We seek the pressure at which ZrNb3Al2C2 (P3m1) has a density of 6.38 g/cm³, within 0.01 g/cm³. The answer comes from LDA calculations in SIESTA. Only the settings 0, 1.5, 3 and 6 GPa are available for runs.

The search begins at 0 GPa, with a result of 6.32 g/cm³. The value so far is too low. It is known that pressure raises the density. The next run therefore used 3 GPa and gave 6.43 g/cm³.

A linear estimate from the last two runs points to about 1.6 GPa. We run the closest setting, 1.5 GPa, and get 6.38 g/cm³. The value falls within the tolerance. The search took three runs in all.